Which of 11 crystals of space group C2/m has a band gap of 3.9 eV, within 0.1 eV? The band gap is calculated with RPBE+D3 in VASP, one candidate at a time. The crystal structures had been relaxed beforehand with a different method, PBE+D3(BJ).

The following table lists the mean atomic mass of each candidate, which is already known.

| candidate | mean atomic mass (u) |
|---|---|
| SnSeS | 76.58 |
| As2Se3 | 77.35 |
| LiBiCl4 | 59.62 |
| ZnCdCl4 | 53.27 |
| CdSbTe3 | 123.39 |
| CdPTe3 | 105.24 |
| ZnCdBr4 | 82.90 |
| Bi4AsTe4Cl | 145.67 |
| CdTe3N | 101.84 |
| BiI | 167.94 |
| CdAsTe3 | 114.03 |

For crystals of space group C2/m, previous results indicate that the band gap is mostly smaller where the mean atomic mass is higher. Candidates are chosen accordingly. The calculation for CdAsTe3, the first candidate, gives a band gap of 0.0 eV. The result falls short of the target, so the search turns to a lower mean atomic mass. With ZnCdCl4, whose mean atomic mass is 53.27 u, the value is 3.9 eV. This crystal fulfils the requirement. No further candidates are examined.